A wanted surface energy sought among films with (11-20) faces

A surface energy of 0.652 J/m², to within 0.050 J/m², is the aim of a search among 10 films with (11-20) faces. Candidates are calculated one at a time with PET-OMAD-S in UPET. Values of the mean nearest-neighbour distance, obtained in earlier calculations, are given for each candidate in the following table.

| candidate | crystal structure | film | mean nearest-neighbour distance (Å) |
|---|---|---|---|
| Zn2CdSe3(11-20) | P3m1 | 8.2 Å | 2.4306 |
| CdZnS2(11-20) | P3m1 | 5.9 Å | 2.3239 |
| In2SbAs(11-20) | P3m1 | 8.9 Å | 2.6683 |
| ScAlN2(11-20) | P3m1 | 6.7 Å | 1.8875 |
| SnPbTeS(11-20) | R3m | 6.5 Å | 2.7447 |
| GeSnTeSe(11-20) | R3m | 8.4 Å | 2.6820 |
| Ga3AlAs4(11-20) | P3m1 | 6.0 Å | 2.4337 |
| ScInN2(11-20) | R-3m | 11.5 Å | 2.1808 |
| SnPbSeS(11-20) | P3m1 | 8.2 Å | 2.6938 |
| AlInP2(11-20) | P3m1 | 4.0 Å | 2.3563 |

The choice is guided by earlier results for films with (11-20) faces, in which those with a larger mean nearest-neighbour distance mostly have a lower surface energy. ScInN2(11-20) is calculated first and yields 2.150 J/m². Since the target has been exceeded, SnPbTeS(11-20) is chosen for its larger mean nearest-neighbour distance of 2.7447 Å, and it gives 0.467 J/m². The last two results, joined by a straight line, suggest a mean nearest-neighbour distance of about 2.6827 Å. Among those left, GeSnTeSe(11-20) (2.6820 Å) is closest, and it gives 0.292 J/m². Contrary to the rule of thumb, GeSnTeSe(11-20) gives a value further from the target, which shows that the mean nearest-neighbour distance is not the only factor. The search goes on. As the value is too low, Ga3AlAs4(11-20) is calculated next, its mean nearest-neighbour distance being smaller at 2.4337 Å. The result is 0.640 J/m². For Ga3AlAs4(11-20), the result of 0.640 J/m² meets the target of 0.652 J/m². The search required four runs.